The aim was to find the share of V replaced by W at which Ti3V2Si3 (P6_3/mcm) attained a Poisson's ratio of 0.249 within 0.002. Calculations were performed with PET-MAD-S 1.6 in UPET. Only the settings 25, 50, 75 and 100 % were available for the calculations.

A first calculation was performed at 100 % and yielded 0.262. An extreme setting was used first, and its result was too high. This left settings on one side only. Of these, 50 % was calculated next, with a result of 0.236. A straight line through the last two runs reached the target at about 75 %. The nearest available setting, 75 %, gave 0.250. This value fell within the tolerance, so the search was concluded after three runs.